### Density of K2ZrWO6 (P4/mmm) tuned by pressure

Goal: a density of 5.83 g/cm³ (within 0.02 g/cm³) for K2ZrWO6 (P4/mmm), to be reached by adjusting the pressure. All runs used PET-OMat-S in UPET. The runs were limited to 0, 3, 6, 9 and 12 GPa. No other settings were possible.

A first calculation at 0 GPa gave 5.42 g/cm³.
Since the value was too low and pressure raises the density, the setting was moved to 3 GPa. That run gave 5.53 g/cm³.
The last two results, joined by a straight line, put the target near 11.2 GPa. The next run was at 12 GPa, the closest available, and gave 5.82 g/cm³.
This result was close enough to the target of 5.83 g/cm³, within the tolerance, and the search was finished.